At which thickness of a film with (11-20) faces does the electron affinity of GaBN2 (P3m1) reach 3.120 eV, within 0.030 eV? We answer this with r2SCAN calculations in VASP 6.6.1. The choice is limited to 4.3, 5.7, 7.2 and 8.6 Å, the only settings at which runs can be made.

The first run, at 8.6 Å, gives 2.906 eV. The first result, taken at an end of the range, was too low. That leaves settings on one side only, so we go on with 5.7 Å, which yields 3.104 eV. This is within the tolerance, so the search stops here.